**Finding the biaxial strain in the (0001) plane that gives KZnSb (P-6m2) a chosen minimum direct gap**

The aim here is a minimum direct gap of 1.981 eV for KZnSb (P-6m2), to within 0.030 eV, by adjusting the biaxial strain in the (0001) plane. Each trial is a calculation with PBE0 in VASP 6.6.1. These calculations start from structures that had already been relaxed, using PBEsol rather than the method applied here. It helps to keep in mind that the calculations cover just 0, +1.5, +3 and +4.5 %, and nothing beyond these settings.

The search opens at 0 %, with a result of 2.148 eV. The first run already used a setting at one end of the available range, and its result came out too high. That leaves only settings on one side to try, so the next run uses +3 %. It gives 1.792 eV. Drawing a straight line through the two most recent results points to about +1.4 %. We take the closest setting, +1.5 %, and get 1.983 eV. This is close enough to the target of 1.981 eV, so the search stops after three runs.